Among 10 crystals that contain tellurium, a crystal is sought whose effective electron mass is 0.063 mₑ, to within 0.009 mₑ. For this purpose the effective electron mass is calculated candidate by candidate with PW91 using FLEUR MaX-R8.1. Relaxation of the crystal structures had been carried out with PBE before the present calculations were made. The table below lists the band gap of the candidates, as obtained in earlier calculations.

| candidate | structure | band gap (eV) |
|---|---|---|
| SrLi4Te2Br2 | P4/mmm | 2.3 |
| MgPbTeSe | R3m | 0.6 |
| ZnBe3TeSe2S | Cm | 1.8 |
| CaPbTe2 | P4/mmm | 1.1 |
| Cd4TeS3 | Pmm2 | 0.3 |
| MgTe | wurtzite | 2.4 |
| Cd2TeS | P-4m2 | 0.4 |
| Cd4TeSeS2 | Pm | 0.3 |
| ZnTe | wurtzite | 1.1 |
| ZnPbTeSe | R3m | 0.3 |

Among crystals that contain tellurium, earlier results indicate that the effective electron mass is mostly larger where the band gap is larger. The candidates are selected with this in mind.

The search begins with MgTe, and its effective electron mass is found to be 0.172 mₑ.

Since the value exceeds the target, a candidate with a smaller band gap is chosen, namely CaPbTe2 (1.1 eV). The calculation yields 0.138 mₑ.

This result is too high, so a crystal with a smaller band gap is taken next: Cd2TeS, with a band gap of 0.4 eV. It gives 0.060 mₑ.

This crystal meets the target of 0.063 mₑ within the tolerance and is thus the one that was sought. The search required three runs.